## A target minimum direct gap among crystals of three elements

This section searches 14 crystals of three elements for one with a minimum direct gap of 6.7 eV, to within 0.2 eV. Candidates are calculated one at a time with MS2 in VASP 6.6.1. The following table collects the volume per atom of every candidate, taken from earlier calculations.

\begin{tabular}{lrr}
\hline
candidate & structure & volume per atom (Å³) \\
\hline
Ta2ZnO6 & C2/m & 12.236 \\
CsGeCl3 & cubic perovskite & 29.182 \\
GaInP2 & P-4m2 & 22.746 \\
ScIn3N4 & P3m1 & 15.356 \\
ScIn3N4 & Pm-3m & 12.329 \\
AlIn2As3 & I-4m2 & 26.334 \\
CsYS2 & R-3m & 29.000 \\
MgSiO3 & R-3 & 8.753 \\
In4As3P & P-43m & 27.634 \\
ZrHfO4 & Cmmm & 12.585 \\
AlIn7As8 & Pmm2 & 27.541 \\
Al5AgTe8 & F-43m & 27.583 \\
LaLuO3 & R-3c & 14.636 \\
CaTiO3 & Amm2 & 11.569 \\
\hline
\end{tabular}

Earlier results for crystals of three elements indicate that a larger volume per atom mostly goes together with a smaller minimum direct gap. The choice of candidates was based on this.

The search begins with LaLuO3, for which the calculation gives 4.2 eV. This is too low, so a crystal with a smaller volume per atom is tried next: MgSiO3, whose volume per atom is 8.753 Å³. It gives 6.8 eV. With this result the search is complete: this crystal is the one that was looked for, and it took two runs to find it.